Here the question is which of 12 crystals of two elements reaches a minimum direct gap of 2.695 eV, give or take 0.300 eV. The minimum direct gap is computed for one candidate at a time, with RPBE+D3 in GPAW 26.7.0. All calculations start from structures previously relaxed with PBEsol.

We already have the mean atomic mass for each crystal, as follows.

```
candidate           mean atomic mass (u)
BP (wurtzite)                      20.89
Al2O3 (R-3c)                       20.39
BAs (wurtzite)                     42.87
SiO2 (I-42d)                       20.03
GaSb (zinc blende)                 95.74
SiC (P6_3mc)                       20.05
AlAs (wurtzite)                    50.95
SnO2 (P3_221)                      50.24
MgSe (wurtzite)                    51.64
SiO2 (P3_121)                      20.03
BN (wurtzite)                      12.41
Sn3N4 (P6_3/m)                     58.88
```

We can use a trend from earlier results for crystals of two elements: those with a higher mean atomic mass mostly show a smaller minimum direct gap. The first candidate is SiO2 (I-42d), and its minimum direct gap comes out as 6.756 eV. This is too high, so we move to a crystal with a higher mean atomic mass: Sn3N4, with 58.88 u. It gives 0.207 eV. We next take BAs, whose mean atomic mass of 42.87 u is closest to the linear estimate of 44.12 u from the last two results. It gives 2.295 eV. The result is too low. Going to a lower mean atomic mass leads us to BP (mean atomic mass 20.89 u), with a result of 2.816 eV. This matches the target of 2.695 eV within the tolerance, so this crystal is the one we were looking for, found after four runs.